### Searching crystals that contain gallium for a wanted minimum direct gap

We have 14 crystals that contain gallium. We want one with a minimum direct gap of 0.664 eV, give or take 0.050 eV. Each candidate is calculated in turn, using PBEsol+D3(BJ) in SIESTA 5.4.2.

We already know the mean atomic mass for every candidate. Here it is:

| candidate | structure | mean atomic mass (u) |
|---|---|---|
| Ga4Sb2AsP | Pm | 78.5 |
| Ga2TeSe | P-3m1 | 86.5 |
| GaIn3P4 | P-43m | 67.3 |
| Al3Ga2Sb5 | I-4m2 | 82.9 |
| GaInSe2 | R3m | 85.6 |
| GaInP2 | P3m1 | 61.6 |
| GaAlSb2 | P-4m2 | 85.1 |
| Ga2AsP | P3m1 | 61.3 |
| AlGaInP3 | Cm | 50.7 |
| Al4GaAs3P2 | I-4m2 | 46.4 |
| AlGa6Sb2As5 | Cm | 76.0 |
| GaCuTe2 | I-42d | 97.1 |
| GaSb | zinc blende | 95.7 |
| Al3Ga2P5 | I-4m2 | 37.5 |

Among crystals that contain gallium, a higher mean atomic mass mostly goes with a smaller minimum direct gap. This guides our choice.

We begin with Ga2TeSe. Its calculated minimum direct gap is 0.289 eV. With the result below the target, the search moved to AlGa6Sb2As5, whose mean atomic mass is lower at 76.0 u, and obtained 0.343 eV. Since the value is too low, a crystal with a lower mean atomic mass is chosen next. This is GaInP2, with 61.6 u, and it gives 0.710 eV. So this is the crystal that matches the target of 0.664 eV. The search ends.